Finding the share of Se replaced by Te that gives In6Se5S (Cm) a chosen band gap

This search looks for the share of Se replaced by Te that gives In6Se5S (Cm) a band gap of 0.765 eV, to within 0.040 eV. Each run is an r2SCAN calculation in VASP. The geometries come from an earlier relaxation with PBE+D3(BJ). Calculations are available only at 0, 40, 60, 80 and 100 %.

The first run, at 100 %, gives 0.565 eV. A result that is too low at an extreme setting leaves settings on one side only. The search therefore continued with 80 %. This run gave 0.684 eV. A linear estimate from the last two runs puts the target near 66 %. The closest setting is 60 %, which gives 0.865 eV. Between the neighbouring settings 60 % and 80 %, the result crosses the target of 0.765 eV. Both results remain outside the tolerance. Of the two, 80 % comes closest, with 0.684 eV. By a straight line, the target would be reached at about 71 %.